# Identifying, among films that contain vanadium, a crystal with a given surface energy

Among 11 films that contain vanadium, a crystal with a surface energy of 0.7 J/m², within 0.1 J/m², was sought by calculating the surface energy of one candidate after another with PBE in VASP.

The table below lists the candidates together with their mean nearest-neighbour distance, taken from earlier calculations.

| candidate | crystal structure | film | mean nearest-neighbour distance (Å) |
|---|---|---|---|
| TaVO4(010) | Cmmm | 6.7 Å | 1.9448 |
| TaNb3V2N6(10-10) | P-62m | 8.7 Å | 2.0754 |
| V2Cl(001) | C222 | 5.7 Å | 2.3847 |
| HfVO4(010) | Cmmm | 10.0 Å | 1.9508 |
| VO2(100) | rutile | 9.2 Å | 1.8430 |
| VCoSi(010) | Pnma | 5.3 Å | 2.2949 |
| VNi2(010) | Immm | 7.1 Å | 2.4797 |
| VAlCoCu(110) | P4mm | 7.8 Å | 2.3959 |
| VCr2Te4(001) | C2/m | 6.1 Å | 2.5612 |
| VAlO4(100) | I-4m2 | 7.4 Å | 1.7551 |
| HfTiVN3(010) | Imm2 | 6.5 Å | 2.0729 |

In earlier results for films that contain vanadium, the mean nearest-neighbour distance and the surface energy mostly rise together, and this relation guided which candidate came next.

Starting with VAlO4(100), the calculation gives a surface energy of 0.1 J/m². The value being too low, the search turns to VO2(100), which has a larger mean nearest-neighbour distance (1.8430 Å). Its calculated value is 0.5 J/m². The straight line connecting the two most recent results reaches the target at a mean nearest-neighbour distance of about 1.8869 Å, so TaVO4(010), with 1.9448 Å, is calculated next. It gives 0.4 J/m². The outcome for TaVO4(010) runs counter to the expected trend, so the mean nearest-neighbour distance cannot be the sole guide. Since the value falls short of the target, the next candidate is HfTiVN3(010), whose mean nearest-neighbour distance is larger at 2.0729 Å. Its result is 1.3 J/m². From the last two results, a linear estimate points to a mean nearest-neighbour distance of about 1.9875 Å. Among the crystals not yet calculated, HfVO4(010) lies nearest, at 1.9508 Å, and gives 0.6 J/m². This crystal is therefore the one that was sought, and the search ended there.